Density of B2O3 (P3_121) as a function of strain along [0001] under uniaxial stress, and where it meets the target

The question here is at which strain along [0001] under uniaxial stress the density of B2O3 (P3_121) reaches 2.50 g/cm³, within 0.01 g/cm³. I answered it with PBEsol calculations in VASP. Keep in mind that we can run it at -3, -1.5, 0, +1.5 and +3 %, and at no other setting.

Starting at 0 %, the result was 2.54 g/cm³. Up to now the value is too high. It is known that stretching a crystal usually lowers its density. Following that, the search moves on to +1.5 %, where the result is 2.50 g/cm³. That meets the target within the tolerance, so there was no need to go further. In all, the search used two runs.